# A search among crystals that contain yttrium for a chosen maximum zone-centre phonon frequency without LO shift

Using PET-MAD-S 1.6 in UPET, we calculate the maximum zone-centre phonon frequency without LO shift of 12 crystals that contain yttrium one by one until a value of 338.65 cm⁻¹, within 10.00 cm⁻¹, is found.

We begin from the volume per atom of the candidates, taken from earlier calculations and given in the table that follows.

\begin{tabular}{lrr}
\hline
candidate & structure & volume per atom (Å³) \\
\hline
YZrHf2 & Pmm2 & 24.622 \\
Y2Sc5GaN8 & P4/mmm & 12.043 \\
YScN2 & R-3m & 12.995 \\
YInN2 & R-3m & 13.494 \\
NaYCdN2 & P-4m2 & 20.084 \\
YSc2N3 & P-3m1 & 12.393 \\
YScInN3 & Imm2 & 12.892 \\
YScInN3 & I4mm & 12.962 \\
YSc4GaN6 & Cmmm & 11.680 \\
YScGaN3 & C2/m & 12.021 \\
Y2Sc3N5 & I4/mmm & 12.785 \\
YHfC2 & R-3m & 14.281 \\
\hline
\end{tabular}

To guide the choice, we rely on earlier results for crystals that contain yttrium: in these, a larger volume per atom is mostly found together with a lower maximum zone-centre phonon frequency without LO shift.

The search opens with YSc4GaN6, which gives 607.71 cm⁻¹. Too high. Following the rule of thumb, we move to a larger volume per atom and calculate NaYCdN2 (20.084 Å³), which gives 417.39 cm⁻¹. If the value changed linearly with the volume per atom, the target would lie at about 23.561 Å³. Of the candidates still open, YZrHf2 (24.622 Å³) is the closest, and it gives 180.73 cm⁻¹. Here the search stops with no hit. The rule behind the search, applied to the results gathered so far, calls for a volume per atom between 20.084 Å³ and 24.622 Å³. No candidate left untried lies between these bounds. The best result obtained is still that of NaYCdN2, which gave 417.39 cm⁻¹.